# How the biaxial strain in the (001) plane can be chosen to give Si (diamond) a required volume per atom

This section shows how the biaxial strain in the (001) plane needed for a volume per atom of 19.66 Å³ in Si (diamond) can be found by calculation. We accept a deviation of 0.03 Å³ and use AM05 in SIESTA. Only the settings -2.4, -1.6, -0.8 and 0 % are available for the calculations.

We begin at −1.6 % and obtain 19.84 Å³. The value so far is too high. We know that stretching a crystal usually gives it more volume, so the next setting to try is −2.4 %. It gives 19.64 Å³. The result meets the target of 19.66 Å³ within the tolerance, and no further runs are needed. Interpolating between the calculated points, we expect exactly 19.66 Å³ at about −2.320 %.